# Vanadium-doped crystals: screening by maximum gap near the Fermi level

Calculations with r2SCAN+D3(BJ) in the unnamed plane-wave code are made, one candidate after another, to find which of 14 vanadium-doped crystals reaches a maximum gap near the Fermi level of 1.4 eV within 0.1 eV. Earlier calculations provide the change in volume per atom for every candidate. These values are given in the following table.

```
candidate  crystal structure                     defect  change in volume (%)
SiS2                    Ibam  V-doped, cell of 36 atoms                   0.1
MoS2                P6_3/mmc  V-doped, cell of 24 atoms                  -1.2
GaN              zinc blende  V-doped, cell of 32 atoms                   0.5
CdTe                  P3_121  V-doped, cell of 24 atoms                  -3.7
CaTiO3                  Pnma  V-doped, cell of 40 atoms                  -0.4
MoSeS                  P-6m2  V-doped, cell of 24 atoms                  -1.1
NbGaO4                  P2/c  V-doped, cell of 48 atoms                  -1.0
AsPO4                   Pnma  V-doped, cell of 48 atoms                   1.7
AlP              zinc blende  V-doped, cell of 54 atoms                   0.1
WMoSeS3                 P3m1  V-doped, cell of 24 atoms                  -1.1
Ba2ZrO4               I4/mmm  V-doped, cell of 35 atoms                  -2.3
W2Se3S                  P3m1  V-doped, cell of 24 atoms                  -0.8
GeO2                  rutile  V-doped, cell of 24 atoms                   0.7
W3MoS8                 P-6m2  V-doped, cell of 48 atoms                  -0.7
```

The choice follows a trend seen in earlier results for vanadium-doped crystals, in which a larger change in volume per atom mostly goes with a larger maximum gap near the Fermi level. V-doped NbGaO4 is calculated first and gives 2.8 eV. Since the value is too high, V-doped Ba2ZrO4 is calculated next, its change in volume per atom (-2.3 %) being smaller. The result is 1.4 eV. The target is reached by V-doped Ba2ZrO4, with 1.4 eV. A total of two runs was needed.